**Choice of biaxial strain in the (0001) plane to reach a specified mean nearest-neighbour distance for MgGeN2 (R3m)**

The question addressed here is which biaxial strain in the (0001) plane gives MgGeN2 (R3m) a mean nearest-neighbour distance of 1.906 Å, to within 0.001 Å. Runs are carried out with PET-OMat-S in UPET. Runs may be carried out at -0.75, 0, +0.75 and +1.5 %, and at no other settings.

The search begins at +0.75 %, where the value is 1.899 Å. It is known that stretching a crystal usually moves its atoms apart. With the present value too low, the search therefore moves to +1.5 %, which returns 1.906 Å. The target is reached to within tolerance, and the search ends.